**A target ionisation energy among sheets that contain bismuth**

I look for an ionisation energy of 4.504 eV, within 0.080 eV, among 9 sheets that contain bismuth. The calculations are done with HSE03 in VASP 6.6.1, one crystal at a time. Before these calculations, the structures had been relaxed with another method, namely PBE+D3(BJ).

Earlier calculations give me the band gap for each candidate, as follows.

| candidate | form | band gap (eV) |
|---|---|---|
| BiBr3 | 2 layers | 3.403 |
| Bi2Te3 | 3 layers | 0.662 |
| MnBi2Te4 | turned 180°, Te over Te | 1.153 |
| BiSb7Te12 | 2 layers | 0.554 |
| MnBiSbTe4 | 2 layers | 0.642 |
| Bi2Se3 | 3 layers | 0.679 |
| Bi3SbTe6 | 2 layers | 0.700 |
| BiSbTe3 | 2 layers | 0.619 |
| Bi2S3 | single layer | 1.590 |

For sheets that contain bismuth, I know from earlier results that the ionisation energy mostly rises with the band gap. Where I need a higher ionisation energy, I pick a candidate whose band gap is larger.

For MnBi2Te4, the first candidate, I find 5.067 eV. Since the value lies above the target, I choose a crystal with a smaller band gap. This is MnBiSbTe4 (0.642 eV), which gives 4.545 eV. That meets the target 4.504 eV within the tolerance, so the search ends with this crystal.